Search over strain along [100] under uniaxial stress for a target band gap in Ge3SnO8 (C2/m)

This section describes a search for the strain along [100] under uniaxial stress that brings the band gap of Ge3SnO8 (C2/m) to 3.180 eV, within a tolerance of 0.004 eV. All runs used GLLB-SC in GPAW. The crystal structures used here had been relaxed beforehand with r2SCAN. Runs could be performed only at -2, -1, 0, +1 and +2 %.

The search begins at 0 %, with a result of 3.219 eV.

Because the value is too high and one run gives no direction, we made a second run at +2 %. This yields 3.179 eV. This value is close enough to the target of 3.180 eV, and no further runs are needed.